A survey of crystals of space group Cc for a target minimum optical phonon frequency

There are 9 crystals of space group Cc to choose from, and the aim is a minimum optical phonon frequency of 38.4 cm⁻¹, within 2.0 cm⁻¹. Each candidate's minimum optical phonon frequency is computed separately at the r2SCAN level in the unnamed code.

The table below lists the mean nearest-neighbour distance of each candidate, taken from calculations carried out previously.

```
candidate  mean nearest-neighbour distance (Å)
Al2S3                                    2.223
Sb2TeSeS                                 2.587
GaCuSiO4                                 1.694
Ca2MgSe3                                 2.667
Ge2SiN4                                  1.778
MgCd2Se3                                 2.600
Ga2S3                                    2.247
Ca2MgTe3                                 2.891
Ca2MgS3                                  2.546
```

Earlier results for crystals of space group Cc show that those with a larger mean nearest-neighbour distance mostly have a lower minimum optical phonon frequency, and this guides the choice of candidate.

For Al2S3, the first crystal calculated, the minimum optical phonon frequency is 87.6 cm⁻¹. As the result exceeds the target, the next candidate should have a larger mean nearest-neighbour distance. Ca2MgSe3, with 2.667 Å, yields 38.1 cm⁻¹. The result agrees with the target of 38.4 cm⁻¹ to within the tolerance, so this crystal is the one required.